**Finding a crystal with a given maximum zone-centre phonon frequency without LO shift among crystals of four elements**

The task: find one of 13 crystals of four elements whose maximum zone-centre phonon frequency without LO shift is 305.5 cm⁻¹, within 20.0 cm⁻¹. We calculate candidates one by one with vdW-DF-cx in SIESTA 5.4.2.

Each candidate comes with a known mean atomic mass, listed below.

```json
[
  {"candidate": "GePbSeS", "structure": "R3m", "mean atomic mass (u)": 97.7},
  {"candidate": "InBSbN", "structure": "P-6m2", "mean atomic mass (u)": 65.3},
  {"candidate": "AlInSbAs", "structure": "Pmm2", "mean atomic mass (u)": 84.6},
  {"candidate": "Al3CuP2Te2", "structure": "P-4m2", "mean atomic mass (u)": 57.7},
  {"candidate": "KLaSn2O6", "structure": "P4/mmm", "mean atomic mass (u)": 51.1},
  {"candidate": "AlGaInSb3", "structure": "Imm2", "mean atomic mass (u)": 96.1},
  {"candidate": "BaCaHf2O6", "structure": "Amm2", "mean atomic mass (u)": 63.0},
  {"candidate": "LaBiS2O", "structure": "P4/nmm", "mean atomic mass (u)": 85.6},
  {"candidate": "MgCdSeS", "structure": "P3m1", "mean atomic mass (u)": 61.9},
  {"candidate": "ScInGeS", "structure": "P3m1", "mean atomic mass (u)": 66.1},
  {"candidate": "LiTiAlPd", "structure": "F-43m", "mean atomic mass (u)": 47.1},
  {"candidate": "Sc2GaInS6", "structure": "R3", "mean atomic mass (u)": 46.7},
  {"candidate": "InCuAgRh", "structure": "Pmmm", "mean atomic mass (u)": 97.3}
]
```

We draw on earlier results for crystals of four elements. In these, a higher mean atomic mass mostly means a lower maximum zone-centre phonon frequency without LO shift. That steers the choice.

The search begins with KLaSn2O6, at a maximum zone-centre phonon frequency without LO shift of 725.8 cm⁻¹.

Too high. LaBiS2O has a higher mean atomic mass, 85.6 u. Its result is 496.8 cm⁻¹.

This is too high. So we pick a crystal with a higher mean atomic mass: GePbSeS, with 97.7 u. It gives 202.7 cm⁻¹.

Fit a straight line to the last two results. The target sits at a mean atomic mass of about 93.5 u. AlGaInSb3, with 96.1 u, is the best match left and yields 316.3 cm⁻¹.

This crystal fits the target of 305.5 cm⁻¹. We end the search here.